Search over biaxial strain in the (10-10) plane for a target mean nearest-neighbour distance of RbLaS2 (R-3m)

The question is which biaxial strain in the (10-10) plane brings the mean nearest-neighbour distance of RbLaS2 (R-3m) to 3.018 Å within 0.002 Å. It is answered by runs with PBEsol in CP2K 2026.2. Runs are possible only at -2.4, -1.2, 0, +1.2 and +2.4 %.

At −2.4 %, the first calculation gives 2.979 Å. So far the value is too low. It is known that stretching a crystal usually moves its atoms apart. This points to −1.2 % as the next setting. The result is 2.997 Å.

A linear estimate from the last two runs puts the target at about +0.2 %. The closest setting on offer is 0 %. It gives 3.014 Å. That moved toward the target but stopped short. A run further on, at +1.2 %, gives 3.018 Å. This is within the tolerance. The search ends.

The following table gives all runs in sequence.

| strain (%) | mean nearest-neighbour distance (Å) |
|---|---|
| −2.4 | 2.979 |
| −1.2 | 2.997 |
| 0 | 3.014 |
| 1.2 | 3.018 |